We want the strain along [110] under uniaxial stress at which HfO2 (P4_2/mnm) has a band gap of 5.84 eV. A deviation of up to 0.01 eV is acceptable. The calculations use G0W0@LDA in ABINIT. Before these calculations, all structures had been relaxed with PBEsol. Only the settings 0, +1, +2 and +3 % are open to us.

The search starts at +3 %, which gives 5.76 eV.

The first run used an extreme setting. Its value is too low. Only settings on one side remain. The next run uses +1 %. It gives 5.84 eV.

The target was 5.84 eV. This result lies within the tolerance, so we stop after two runs.